Using PBE in CP2K, we search for the biaxial strain in the (001) plane at which the maximum zone-centre phonon frequency without LO shift of NbAl2Ni (I-4m2) equals 380.9 cm⁻¹ within 1.0 cm⁻¹. Keep in mind that runs exist for -1.5, 0, +1.5 and +3 % only.

The calculation at 0 % comes out at 358.9 cm⁻¹. We are below the target. To find out which direction helps, we run at -1.5 % as well, which gives 380.9 cm⁻¹. That meets the target of 380.9 cm⁻¹ within the tolerance, and the search ends.